Pressure and the lattice parameter a of Ge2TeSe (P4/mmm)

This search looked for the pressure that brought the lattice parameter a of Ge2TeSe (P4/mmm) to 4.055 Å, within 0.002 Å, using AM05 calculations in VASP 6.6.1. The settings open to the runs were limited to 0, 0.5, 1, 1.5 and 2 GPa.

The search began at 2 GPa, which gave 4.024 Å.

The last value was too low. The next setting, 1.5 GPa, was taken from the side indicated by the fact that pressure usually shortens the lattice parameters, and the run gave 4.034 Å.

A straight line through the last two runs reached the target at about 0.45 GPa. The nearest available setting was 0.5 GPa, which gave 4.056 Å.

This met the target within the tolerance. In all, three runs were made.